Search over biaxial strain in the (001) plane for a target volume per atom of LaSF (P4/nmm)

For LaSF (P4/nmm), the biaxial strain in the (001) plane is sought at which the volume per atom equals 18.688 Å³ to within 0.040 Å³. The runs were made in VASP 6.6.1 with PBEsol. For this question, results can be obtained at -1.5, 0, +1.5 and +3 % only.

A first run was made at 0 %, giving 18.408 Å³. Because stretching a crystal usually gives it more volume, a value that is too low indicates on which side the next setting should lie. The run is therefore made with +1.5 %. It gives 18.667 Å³. The result lies within the tolerance of the target, and no further runs are made. In total, two runs were required.